## Searching among films with (010) faces for a target surface energy

The search covers 9 films with (010) faces, of which one with a surface energy of 0.74 J/m², to within 0.05 J/m², is required. Each candidate is calculated individually with HSE06 in the unnamed code. The candidates, together with their mean nearest-neighbour distances from earlier calculations, are listed below.

| candidate | crystal structure | film | mean nearest-neighbour distance (Å) |
|---|---|---|---|
| SrAgBiSe3(010) | P2_1/m | 6.3 Å | 2.712 |
| Ga2In2Te5S(010) | Cm | 8.3 Å | 2.555 |
| Ba2SrS3(010) | Immm | 9.3 Å | 3.075 |
| MgHgS2(010) | Cm | 4.1 Å | 2.395 |
| CaO2(010) | C2/c | 5.3 Å | 1.734 |
| Ag2SnTe2Se(010) | Cmc2_1 | 20.1 Å | 2.683 |
| HfO2(010) | Pnma | 4.9 Å | 2.005 |
| Li2O(010) | Pnma | 7.7 Å | 1.865 |
| CdSiN2(010) | Pna2_1 | 6.7 Å | 1.809 |

Among films with (010) faces, a larger mean nearest-neighbour distance has in earlier results mostly gone together with a lower surface energy. The search draws on this tendency.

For CaO2(010), the first candidate, the calculation yields 1.42 J/m². To lower the result, the search moves to a larger mean nearest-neighbour distance, selecting MgHgS2(010) (2.395 Å). The value obtained is 0.32 J/m². The last two results, joined by a straight line, point to a mean nearest-neighbour distance of about 2.143 Å. This is best matched among the remaining candidates by HfO2(010) (2.005 Å), for which the value is 0.91 J/m². The search concluded without a result after three runs. Taken together with the guiding criterion, the computed values indicate a mean nearest-neighbour distance between 2.005 Å and 2.395 Å for the sought crystal, but no untried candidate lies within that range. Of the crystals studied, HfO2(010) came nearest, with 0.91 J/m².